This section determines the biaxial strain in the (100) plane at which Al2In3As5 (Cm) attains a mean nearest-neighbour distance of 2.5695 Å, within 0.0020 Å, using PBE calculations carried out in VASP. Calculations are available at -1.5, 0, +1.5 and +3 % and at no other settings.

A first calculation is made at 0 % and returns 2.5565 Å. It is known that stretching a crystal usually moves its atoms apart. Given a value that is too low, the search turns to +1.5 %, where the result is 2.5708 Å.

This lies within the tolerance of the target, and the search ends after two runs. If the runs are interpolated, the setting for exactly 2.5695 Å comes out at about +1.36 %.